# Biaxial strain in the (0001) plane needed for a target strain normal to the plane of Si2Ge (P-3m1)

This search varies the biaxial strain in the (0001) plane for Si2Ge (P-3m1). The target strain normal to the plane is 0.97 %, within 0.10 %. Each run is a calculation with Tersoff in LAMMPS. Only the settings -2, -1, +1 and +2 % can be computed.

The search starts at +2 %. The result is -0.90 %. Result so far: too low. From physics, a crystal that is stretched in a plane usually gets thinner across it. The search therefore continues with +1 %, which gives -0.47 %. From the last two runs, a straight line puts the target at about -2.3 %. At -2 %, the closest setting, the run gives 1.03 %. The run at -2 % gives 1.03 %. This meets the target of 0.97 %. Total: three runs.

The table lists all runs in the order in which they were made.

| strain (%) | normal strain (%) |
|---|---|
| 2 | -0.90 |
| 1 | -0.47 |
| -2 | 1.03 |